Find one of 9 aluminium-doped crystals that contain germanium whose substitution energy is 0.71 eV, within 0.05 eV. You compute the candidates one after another using PET-OMAD-S in UPET 0.3.1.

Earlier calculations give the change in volume per atom for every candidate. We collect these values in the following table.

<table>
<tr><th>candidate</th><th>crystal structure</th><th>defect</th><th>change in volume (%)</th></tr>
<tr><td>Si5Ge</td><td>P3m1</td><td>Al-doped, cell of 36 atoms</td><td>0.63</td></tr>
<tr><td>Ge3Sn</td><td>P3m1</td><td>Al-doped, cell of 36 atoms</td><td>0.10</td></tr>
<tr><td>Pt2SiGe</td><td>Pmn2_1</td><td>Al-doped, cell of 32 atoms</td><td>−0.35</td></tr>
<tr><td>Ti4Si5Ge3</td><td>C2</td><td>Al-doped, cell of 36 atoms</td><td>0.08</td></tr>
<tr><td>Ti4Co7Ge6</td><td>Im-3m</td><td>Al-doped, cell of 34 atoms</td><td>0.07</td></tr>
<tr><td>Si4Ge</td><td>R-3m</td><td>Al-doped, cell of 30 atoms</td><td>0.69</td></tr>
<tr><td>SiGe6Sn</td><td>P3m1</td><td>Al-doped, cell of 32 atoms</td><td>−1.46</td></tr>
<tr><td>Pt4Si3Ge</td><td>Pm</td><td>Al-doped, cell of 32 atoms</td><td>0.11</td></tr>
<tr><td>Ge</td><td>P6_3/mmc</td><td>Al-doped, cell of 32 atoms</td><td>0.29</td></tr>
</table>

Earlier results for aluminium-doped crystals that contain germanium show that a larger change in volume per atom mostly goes with a higher substitution energy. We use this to choose the next candidate. You start with Al-doped Ti4Si5Ge3, which gives 0.22 eV. To raise the value, you take Al-doped Si4Ge, with a larger change in volume per atom (0.69 %), and obtain 0.68 eV. The value is close enough to 0.71 eV, so this crystal is the answer.